Search across 9 crystals of space group Cmc2_1. Target mean nearest-neighbour distance: 1.97 Å ± 0.01 Å. Each candidate is run with PBEsol in VASP. Known mean atomic mass for each candidate:

| candidate | mean atomic mass (u) |
|---|---|
| Mg3Ge2O7 | 28 |
| BaMg2Sb2 | 86 |
| Li2PbO3 | 45 |
| Li2SiO3 | 15 |
| TaNb2N5 | 55 |
| La2Hf2O7 | 68 |
| Li2SnO3 | 30 |
| Li2GeO3 | 22 |
| GePbO2 | 78 |

Earlier results on crystals of space group Cmc2_1 show a trend: where mean atomic mass is higher, mean nearest-neighbour distance is mostly larger. Candidates are chosen with this in mind.

Run 1, La2Hf2O7: 2.10 Å.

Result too high. Next candidate TaNb2N5, mean atomic mass 55 u, lower than before. Result 1.99 Å.

Linear estimate: mean atomic mass near 53 u. Li2PbO3, at 45 u, is nearest among those left and gives 1.97 Å.

The result is close enough to 1.97 Å, so this crystal is the one. Search finished.